The minimum direct gap of films with (010) faces that contain arsenic and the search for a set value

We have 9 films with (010) faces that contain arsenic. We want one whose minimum direct gap is 1.07 eV, give or take 0.02 eV. The minimum direct gap comes from PBEsol calculations in GPAW, one crystal after another.

Earlier calculations give the mean nearest-neighbour distance of each candidate:

| candidate | crystal structure | film | mean nearest-neighbour distance (Å) |
|---|---|---|---|
| Al2Ga3As5(010) | Cm | 8.1 Å | 2.4454 |
| Ga3InAs4(010) | Cm | 10.2 Å | 2.4690 |
| AlGa3SbAs3(010) | Cm | 4.1 Å | 2.4387 |
| Al2GaAs3(010) | Imm2 | 18.1 Å | 2.4525 |
| Al2In3SbAs4(010) | Cm | 8.5 Å | 2.5390 |
| Al6As5P(010) | Cm | 18.0 Å | 2.4172 |
| AlIn2As3(010) | Imm2 | 6.3 Å | 2.5398 |
| BaGa2As2(010) | P2_1/c | 19.7 Å | 2.6148 |
| AlGa4As5(010) | Cm | 8.1 Å | 2.4470 |

For films with (010) faces that contain arsenic, a larger mean nearest-neighbour distance mostly means a smaller minimum direct gap. We use this to choose the next candidate.

The search begins with Al2GaAs3(010), which gives 1.46 eV.

The result is above the target. Next: a crystal with a larger mean nearest-neighbour distance, namely AlIn2As3(010) (2.5398 Å). Result: 0.91 eV.

Since the result is too low, we choose a crystal with a smaller mean nearest-neighbour distance. This is Ga3InAs4(010), at 2.4690 Å. Its result is 1.07 eV.

So the search ends with this crystal, close enough to 1.07 eV.